Here we have 14 crystals that contain copper. We want one whose density is 9.215 g/cm³, give or take 0.200 g/cm³. The runs use PBEsol in VASP, one candidate at a time. The known values of the mean atomic mass are these:

<table>
<tr><th>candidate</th><th>mean atomic mass (u)</th></tr>
<tr><td>Ga4NiCu4Ir (P4mm)</td><td>78</td></tr>
<tr><td>BaCu2S3 (Cmcm)</td><td>60</td></tr>
<tr><td>TlCu2Te2 (I4/mmm)</td><td>117</td></tr>
<tr><td>CuAsTe2 (R-3m)</td><td>98</td></tr>
<tr><td>Cu7Ag4AuSn4 (P-43m)</td><td>97</td></tr>
<tr><td>MnInCu2 (Heusler)</td><td>74</td></tr>
<tr><td>CoCuAgSn (Pmm2)</td><td>87</td></tr>
<tr><td>Co2Cu2PtIr (P3m1)</td><td>105</td></tr>
<tr><td>Al6CoCu4Ru (P2/m)</td><td>48</td></tr>
<tr><td>NaLiCu2O2 (Immm)</td><td>32</td></tr>
<tr><td>CoCu2Ag3Sn6 (P-3m1)</td><td>102</td></tr>
<tr><td>InCu2 (P6_3/mmc)</td><td>81</td></tr>
<tr><td>TiVCd3Cu3 (P4mm)</td><td>78</td></tr>
<tr><td>CsLi2CuO2 (I4/mmm)</td><td>40</td></tr>
</table>

Earlier results hold a useful hint for crystals that contain copper. Those with a higher mean atomic mass tend to have a higher density. So the mean atomic mass guides the search.

First we calculate Cu7Ag4AuSn4. Its density is 10.188 g/cm³. This lies above the target. So we move to a lower mean atomic mass. CoCuAgSn has 87 u and gives 9.909 g/cm³. Linear estimate puts the mean atomic mass at about 62 u, so BaCu2S3 (60 u) is next. It gives 5.014 g/cm³. The straight line through the last two results reaches the target at a mean atomic mass of about 83 u, and InCu2 (81 u) is closest among those left. It gives 9.123 g/cm³. So this is the crystal we were looking for.